The exercise asked which of 13 crystals that contain indium had a mean nearest-neighbour distance of 1.967 Å, within 0.030 Å. The mean nearest-neighbour distance was calculated with PET-OMat-S in UPET 0.3.1, one candidate at a time. The known mean atomic mass of each candidate is given below.

\begin{tabular}{lrr}
\hline
candidate & structure & mean atomic mass (u) \\
\hline
Al2Ga3In4BSb10 & C2 & 97.54 \\
AlInB4P3N3 & Cm & 26.67 \\
RbInTe2 & I4/mcm & 113.87 \\
ScAl4InN6 & Cm & 29.31 \\
InMo6Se8 & R-3 & 88.15 \\
In4SbAsP2 & P1 & 89.74 \\
Ga2InAs3 & P3m1 & 79.84 \\
Zr2InNiAu & Cmmm & 110.59 \\
GaInO3 & Cm & 46.51 \\
AlIn3P4 & R3m & 61.92 \\
GaIn4Sb2P3 & Imm2 & 86.54 \\
Sc3GaInN5 & Cm & 38.94 \\
In4SbP2N & Pmm2 & 82.12 \\
\hline
\end{tabular}

For crystals that contain indium, earlier results indicated that a higher mean atomic mass mostly went with a larger mean nearest-neighbour distance. We used this to choose among the candidates.

Starting with In4SbAsP2, we found a mean nearest-neighbour distance of 2.631 Å.

Since the last result was too high, a candidate with a lower mean atomic mass was taken. For Sc3GaInN5 (38.94 u), 2.213 Å was obtained.

Being too high, the result led to the choice of AlInB4P3N3, a crystal with a lower mean atomic mass of 26.67 u, which yielded 1.780 Å.

The linear estimate from the last two runs was a mean atomic mass of about 31.97 u. Among the crystals left, ScAl4InN6, at 29.31 u, was nearest, and its calculation gave 1.943 Å.

The value was close enough to 1.967 Å, and the search stopped with this crystal.